Using SIESTA at the LDA level, we searched for the strain along [1-100] under uniaxial stress giving WMoSe2S2 (P-6m2) a minimum direct gap of 1.223 eV, within 0.010 eV. Calculations can only be run at the following settings: -2, -1, 0, +1 and +2 %.

The first run, at 0 %, gives 1.279 eV. That is too high, and one run does not show which way to go, so we tried -1 % next, which gives 1.337 eV.

From the last two runs, a linear estimate gives roughly +1.0 %. The run at +1 %, the closest available, yields 1.221 eV. That falls within the tolerance, which ends the search after three runs.